# Selecting a crystal with a target longitudinal speed of sound from crystals of space group Amm2

The question addressed here is which of 9 crystals of space group Amm2 has a longitudinal speed of sound of 5.348 km/s, within 0.090 km/s. The longitudinal speed of sound is calculated with SevenNet-l3i5+D3(BJ) in SevenNet for one candidate at a time.

For all candidates the mean atomic mass is known in advance, as the following table shows.

| candidate | mean atomic mass (u) |
|---|---|
| ScNbPb2O6 | 64.8 |
| AlGaB2N4 | 21.8 |
| Al4SbAs2P | 51.3 |
| Ga4SbAs2P | 72.7 |
| In4SbAs2P | 95.2 |
| Ca8Bi3AsO2 | 75.3 |
| SrTi2PbO6 | 48.7 |
| RbHf2AlS5O | 64.6 |
| Sr2ZrTiO6 | 41.0 |

Earlier results for crystals of space group Amm2 show that those with a higher mean atomic mass mostly have a lower longitudinal speed of sound, and this trend guides the choice of candidates.

For the first candidate, Ca8Bi3AsO2, the result is 3.739 km/s. This falls short of the target, and the search therefore turns to a crystal with a lower mean atomic mass, namely Al4SbAs2P (51.3 u). Its result is 5.308 km/s. This crystal thus meets the target of 5.348 km/s, which concludes the search.